The problem is to find the pressure at which the Fermi velocity of YS (rock salt) reaches 9.145 ×10⁵ m/s, within 0.020 ×10⁵ m/s. Calculations with PBEsol in Elk are used to answer it. The admissible settings for a run are 0, 1.5, 3, 4.5 and 6 GPa. No other values can be treated.

The first run, at 0 GPa, gives 9.023 ×10⁵ m/s.

The first run was placed at one end of the range of settings, and its result came out too low. Only settings on one side are left to try, so the search moves to 1.5 GPa, which gives 9.152 ×10⁵ m/s.

The result therefore meets the target within the tolerance. In total, two runs were needed.